The task is to find the pressure at which the lattice parameter c of Ru (hcp) reaches 4.307 Å, within 0.002 Å. This is answered by calculations with GFN1-xTB in tblite 0.8.0. A run may be performed at each of the settings 0, 2, 4, 6 and 8 GPa, but at no other setting.

A first run is made at 6 GPa. It gives 4.317 Å. The result so far is too high, and since pressure usually shortens the lattice parameters, the setting 8 GPa is the appropriate next step. It gives 4.306 Å. This lies within the tolerance of the target value, and no further runs are needed. By interpolation between the runs, a value of exactly 4.307 Å corresponds to about 7.82 GPa.